The question is at which strain along [010] under uniaxial stress the volume per atom of ZnCd3Se2S2 (Pm) reaches 24.767 Å³, within 0.020 Å³. Calculations with Stillinger-Weber in LAMMPS 22 Jul 2025 answer it. Calculations are available only at -1.5, -0.75, 0, +0.75 and +1.5 %.

Starting at +1.5 %, the result is 25.073 Å³. Since stretching a crystal usually gives it more volume and the present value is too high, 0 % is the natural next setting. It yields 24.892 Å³. Drawn through the last two runs, a straight line meets the target at about −1.04 %. The next run is at −0.75 %, the nearest setting, and gives 24.800 Å³. The direction was right but the step too small, so −1.5 % is tried next, giving 24.708 Å³. The target of 24.767 Å³ lies between the results for the neighbouring settings −1.5 % and −0.75 %, yet neither comes within the tolerance. The closer is −0.75 %, with 24.800 Å³, and a straight line between the two results reaches the target at about −1.02 %.